# Matching a set band gap within a group of crystals that contain aluminium

Search over 8 crystals that contain aluminium for a band gap of 1.8 eV within 0.2 eV. Method: PBE in FLEUR, one candidate per run. Structures: relaxed with LDA before these calculations.

Known mean atomic mass of each candidate:

| candidate | structure | mean atomic mass (u) |
|---|---|---|
| MgSc2ZnAl2O8 | Imm2 | 25.83 |
| Al2O3 | R-3c | 20.39 |
| Ti4TaAl9Mo2 | Pmmm | 50.45 |
| GaAlN2 | P3m1 | 31.18 |
| Sr2NbAlO6 | P4/mmm | 39.11 |
| AlRu | CsCl type | 64.03 |
| AlCu | WC type | 45.26 |
| AlAgSeS | R3m | 61.47 |

Earlier results for crystals that contain aluminium show that those with a higher mean atomic mass mostly have a smaller band gap. This guides the choice. AlRu comes first and yields 0.0 eV. Below the target, so a lower mean atomic mass is needed: Ti4TaAl9Mo2, at 50.45 u, gives 0.0 eV. The result is too low. Sr2NbAlO6, with the lower mean atomic mass of 39.11 u, follows and gives 0.6 eV. Too low. Next is GaAlN2, whose mean atomic mass is lower (31.18 u). Result: 3.1 eV. Result: none found. The results so far and the search rule place the wanted mean atomic mass between 31.18 u and 39.11 u, but no untried candidate lies in that range. Closest: Sr2NbAlO6, with 0.6 eV.